Target: a band gap of 2.4 eV, within 0.1 eV, among 12 crystals of space group Imm2. Candidates are calculated one at a time with HSEsol in the unnamed code. The crystal structures were relaxed beforehand with r2SCAN. Candidates and their known mean atomic mass:

| candidate | mean atomic mass (u) |
|---|---|
| In3AsP2 | 80.2 |
| Mg2Zn2CdTe5 | 93.0 |
| Ga5Sb3As2 | 86.4 |
| Y2Sc2Ga2InN7 | 44.3 |
| Mg2Zn2CdO5 | 37.2 |
| In3SbP2 | 88.0 |
| Pd3Rh5W | 113.1 |
| NaLiC2 | 13.5 |
| Mg2Zn2CdS5 | 45.2 |
| Pd3Rh5Mo | 103.3 |
| TaPd3Rh5 | 112.8 |
| Mg2Zn2CdSe5 | 68.7 |

Earlier results for crystals of space group Imm2 show that those with a higher mean atomic mass mostly have a smaller band gap. This guides the choice of candidates.

1. Starting with TaPd3Rh5, the calculation gives 0.0 eV.
2. The value is too low. Mg2Zn2CdSe5, with a lower mean atomic mass of 68.7 u, comes next and gives 2.3 eV.

This crystal satisfies the search for 2.4 eV. Total: two runs.